This entry identifies which of 12 crystals that contain arsenic has an elastic constant C11 of 58.44 GPa, within 7.00 GPa. It calculates the elastic constant C11 for one candidate at a time with MACE-MPA-0 in MACE 0.3.16. Earlier calculations give the mean nearest-neighbour distance of each candidate, as the following table lists.

| candidate | mean nearest-neighbour distance (Å) |
|---|---|
| Al6Sb2As3P (P3m1) | 2.64 |
| Ga7BiAs3N3 (R3m) | 2.19 |
| RbMg2AsSe (I-4m2) | 2.69 |
| Al5As4P (I-4) | 2.43 |
| Mg4As2S (P4/mmm) | 2.65 |
| BAs (rock salt) | 2.33 |
| Al2B2AsPN2 (P3m1) | 1.79 |
| Al6AsP2N3 (P3m1) | 2.06 |
| AlGa2AsN2 (P3m1) | 2.04 |
| In4Sb3As (P-43m) | 2.77 |
| AlGa2SbAs2 (P3m1) | 2.52 |
| In2BAsP2 (P3m1) | 2.32 |

Among crystals that contain arsenic, a larger mean nearest-neighbour distance mostly goes with a lower elastic constant C11, according to earlier results. The search uses this to choose candidates.

The first candidate is AlGa2AsN2. Its elastic constant C11 is 149.27 GPa. Too high. A candidate with a larger mean nearest-neighbour distance follows, namely BAs at 2.33 Å, and yields 283.24 GPa. Contrary to the rule of thumb, the value for BAs lies further from the target, so other factors besides the mean nearest-neighbour distance play a part. Since the value lies above the target, the search picks In4Sb3As, whose mean nearest-neighbour distance of 2.77 Å is larger. It gives 56.29 GPa. With this match, the search concludes after three runs.